**On the pressure required for a given linear thermal expansion coefficient at 300 K of NaYS2 (R-3m)**

The aim is to find the pressure at which the linear thermal expansion coefficient at 300 K of NaYS2 (R-3m) equals 17.0 ×10⁻⁶/K, within a tolerance of 0.1 ×10⁻⁶/K. The calculations use PBEsol in VASP. The set of settings at which calculations were possible is limited to 0, 0.5, 1 and 2 GPa.

The search begins at 1 GPa, where the value obtained is 15.3 ×10⁻⁶/K. As the value is too low and the direction of change is not yet known, a further calculation is performed at 2 GPa. It gives 14.0 ×10⁻⁶/K. A linear estimate from the last two runs places the target near -0.31 GPa. The closest setting that can be used is 0 GPa, and there the value is 16.9 ×10⁻⁶/K. Since this agrees with the target of 17.0 ×10⁻⁶/K to within the tolerance, the search concludes after three runs.